Suppose we need the maximum zone-centre phonon frequency without LO shift of SiGe (wurtzite) to be 395.0 cm⁻¹, to within 0.5 cm⁻¹. At which strain along [1-100] under uniaxial stress does that happen? Calculations with PBE in VASP 6.6.1 can tell us. Keep in mind that runs can only be done at the following settings: -2, -1, 0, +1 and +2 %.

At 0 %, the first run comes out at 396.9 cm⁻¹. That is too high. With only one run, we do not yet know which way to go, so a second run is made at +1 %. It gives 395.3 cm⁻¹. Here the result matches the target of 395.0 cm⁻¹ within the tolerance, and the search ends.